I sought the strain along [001] under uniaxial stress at which the maximum zone-centre phonon frequency without LO shift of PtMo (Pmma) comes to 224.94 cm⁻¹ with a tolerance of 0.60 cm⁻¹, running r2SCAN calculations in the unnamed code at several settings. Calculations are available only at the following settings: -1, -0.5, 0, +0.5 and +1 %.

I started the search at 0 %, where the value comes out as 222.37 cm⁻¹. The result falls short of the target. To learn which way to proceed, I ran a second calculation at +1 %, with the result 216.84 cm⁻¹. The straight line through the previous two results meets the target near -0.46 %. I chose -0.5 % as the closest setting and obtained 225.23 cm⁻¹. With this result inside the tolerance, no further runs are needed. The search took three runs.